### Finding a crystal with a wanted density among crystals of space group C2

This part looks for a crystal among 11 crystals of space group C2 whose density is 4.585 g/cm³, with a tolerance of 0.200 g/cm³. Candidates are calculated one after the other with r2SCAN, using GPAW 26.7.0.

The table below lists the known mean atomic mass for each of the candidates.

| candidate | mean atomic mass (u) |
|---|---|
| CaAlInTe2S2 | 71.6 |
| TaNb2Al2W3 | 121.5 |
| Al2B3Sb5 | 69.5 |
| Ge2SnO6 | 40.0 |
| Ta3Nb2VAs3P3 | 91.4 |
| Ti3NbSi4Ge4 | 53.3 |
| In5Sb2As3 | 104.2 |
| TaNb3N4 | 64.5 |
| Li2Ga2TeSe3 | 64.7 |
| ZrSi2O6 | 27.0 |
| ZnCdCu4Ge2Te8 | 99.9 |

For crystals of space group C2, previous calculations suggest that a higher mean atomic mass usually goes together with a higher density. The search made use of this trend. The search starts with ZrSi2O6, which gives 2.932 g/cm³. This is too low, so the next candidate has a higher mean atomic mass: Ge2SnO6, with 40.0 u. It gives 4.535 g/cm³. This result is close enough to the target of 4.585 g/cm³, so the search ends with this crystal after two runs.